For CeO2 (fluorite), the pressure giving a mean nearest-neighbour distance of 2.331 Å (within 0.002 Å) is determined by a series of PBEsol runs in GPAW 26.7.0. No settings other than 0, 2.5, 5 and 10 GPa were considered in the runs.

A first run at 0 GPa gives 2.340 Å. It is known that pressure usually brings the atoms closer together. As the current value is too high, 5 GPa is run next and gives 2.321 Å.

A linear estimate from the last two runs places the target at about 2.4 GPa, so the nearest available setting, 2.5 GPa, is used. It gives 2.330 Å. This is within the tolerance, and the search is ended.